This search aimed to find the share of Se replaced by Te that brings the lattice parameter c of Bi2SeO2 (I4/mmm) to 12.2389 Å, within 0.0060 Å. All runs used HISS+SOC in the unnamed plane-wave code. Only the settings 0, 7.69, 12.5 and 20 % were available for the runs.

At 0 %, the first calculation gave 12.1908 Å. After the first run at the end of the range gave too low a value, the only settings left were on one side of it. We ran 7.69 % next. The result was 12.2377 Å. It lay within the tolerance, and the search stopped there.